**Matching a given minimum direct gap among crystals of space group Imm2**

The aim is to find which of 11 crystals of space group Imm2 has a minimum direct gap of 2.00 eV, within 0.06 eV. The minimum direct gap is calculated for one candidate at a time with r2SCAN in the unnamed code.

Values of mean nearest-neighbour distance from earlier calculations are available for all candidates and are given below.

```
candidate,mean nearest-neighbour distance (Å)
Al2Ga3As5,2.45
In5As4P,2.61
Al5As4P,2.42
Ga5AsP3N,2.27
Zn2CdWO6,1.93
Ga5As4P,2.42
AlIn2Sb3,2.73
Al2Ga3N5,1.91
YScGaN3,2.20
Ga2In3P5,2.42
Lu2Sc2Ga2InN7,2.20
```

Among crystals of space group Imm2, earlier calculations indicate that those with a larger mean nearest-neighbour distance generally have a smaller minimum direct gap, and the selection was made on this basis.

1. The first calculation, for Ga2In3P5, yields a minimum direct gap of 1.32 eV.
2. Since the result is too low, YScGaN3 is chosen next for its smaller mean nearest-neighbour distance of 2.20 Å. Its calculated value is 2.01 eV.

As the result lies within the tolerance, the search ended with this crystal.